### Screening crystals that contain oxygen by density

The aim is to find, among 12 crystals that contain oxygen, a crystal whose density is 6.56 g/cm³ within 0.10 g/cm³. We use PET-OMat-S in UPET and calculate one candidate at a time.

The known mean atomic mass of each candidate is given in the following table.

| candidate | structure | mean atomic mass (u) |
|---|---|---|
| Ba2CaWO6 | I4/m | 59.5 |
| MgZnO2 | Cmmm | 30.4 |
| NiO | rock salt | 37.3 |
| Mg2Zn3O5 | R3m | 32.5 |
| La2Ta2O9 | C2/m | 60.3 |
| NaNbSO2 | P4/mmm | 36.0 |
| SiGeO4 | C222_1 | 27.5 |
| Li2NbBiO6 | R3 | 41.2 |
| ZrPbSeO2 | P4/mmm | 81.9 |
| HfV2WO8 | P2 | 49.4 |
| Ta2NbPO10 | Cm | 46.1 |
| Al2FeBi3O9 | P4/mmm | 58.7 |

For crystals that contain oxygen, earlier results suggest that the mean atomic mass and the density tend to rise together. That helps in choosing which candidate to try. The search begins with SiGeO4. Its calculated density is 2.97 g/cm³. We need a higher value, so we choose Ba2CaWO6 with its higher mean atomic mass of 59.5 u. It gives 6.39 g/cm³. A linear estimate from the last two results places the target near a mean atomic mass of 61.1 u. The closest remaining candidate is La2Ta2O9, with 60.3 u. It gives 6.63 g/cm³. This is the crystal we were after, which ends the search after three runs.